I searched 13 crystals of space group I-4m2 for a minimum direct gap of 1.42 eV, allowing 0.10 eV. The calculations were made with r2SCAN in VASP 6.6.1, one candidate after another. The calculations used crystal structures that had previously been relaxed with PBE. The mean atomic mass is already known for every candidate and is listed below:

```
candidate   mean atomic mass (u)
ZrGeO4                     37.98
TaSi2BiO8                  47.84
MgZn4O5                    36.58
Pb5Te2S3                  138.74
Cd5TeSe2S2                 91.17
ScNbSi2O8                  26.84
HfTiO4                     48.39
Mg2Zn3O5                   32.47
LuTaO4                     69.99
Ga5As2P3                   59.14
Cd5TeSe4                  100.55
Al3SbAs2                   58.76
Si2Ge3Sn                   65.46
```

The search was guided by a trend seen in earlier results for crystals of space group I-4m2, namely that a higher mean atomic mass mostly comes with a smaller minimum direct gap.

1. The first calculation, for Si2Ge3Sn, gave 0.41 eV.
2. That is too low, so I took a crystal with a lower mean atomic mass next: MgZn4O5, with a mean atomic mass of 36.58 u. It gave 1.47 eV.

This is the crystal I was looking for, so the search ends here.